At which biaxial strain in the (10-10) plane does the maximum zone-centre phonon frequency without LO shift of TiS (NiAs type) come to 371.37 cm⁻¹, to within 1.00 cm⁻¹? This question is addressed through HSE06 calculations carried out in the unnamed plane-wave code. Calculations can be carried out only at the following settings: -2.4, -1.6, -0.8 and 0 %.

The initial run was made at 0 % and produced 354.75 cm⁻¹. The starting setting was the most extreme one available. Its value fell short of the target. Settings on the far side do not exist, so the search moved the other way. With -0.8 %, the value is 362.45 cm⁻¹. A straight line through the last two runs reaches the target at about -1.73 %. The nearest available setting is -1.6 %, which gave 371.37 cm⁻¹. The tolerance is met, and the search is accordingly closed.